# A search for a target transverse speed of sound of Si5SnN8 (Pm) by adjusting the share of Si replaced by Ge

For Si5SnN8 (Pm), the share of Si replaced by Ge is varied until the transverse speed of sound reaches 3.343 km/s within 0.030 km/s, with each run calculated by PET-OMAD-S+D3(BJ) in UPET 0.3.1. The choice is limited to 40, 60, 80 and 100 %, because runs were possible only at these settings.

Starting at 40 % gives a value of 3.946 km/s. With the first run at the limit of the range and its value too high, only the settings on the far side were left to try. 60 % came next and gave 3.760 km/s. The last step went the right way but not far enough, so the next run is at 80 %, further on. It gives 3.660 km/s. Going in the same direction, the next run is at 100 %, since the last step was not large enough. The result is 3.353 km/s. The result lies close enough to 3.343 km/s to count as a match, and the search stopped here.